### Search over strain along [110] under uniaxial stress for a target volume per atom in BaMn2Sb2 (I4/mmm)

The question addressed here is what strain along [110] under uniaxial stress gives BaMn2Sb2 (I4/mmm) a volume per atom of 24.87 Å³, within 0.01 Å³. It is answered by a sequence of PBEsol calculations in VASP. Calculations are available only at the following settings: -2.4, -1.2, 0, +1.2 and +2.4 %.

The initial setting is 0 %, and the corresponding result is 24.71 Å³. So far the result is too low. It is known that stretching a crystal usually gives it more volume. The search therefore moves to +1.2 %, which yields 24.79 Å³. From the last two runs, a linear estimate puts the target at about +2.4 %. Of the settings available, +2.4 % lies closest, and there the result is 24.87 Å³. This value meets the target of 24.87 Å³ within the tolerance, which concludes the search.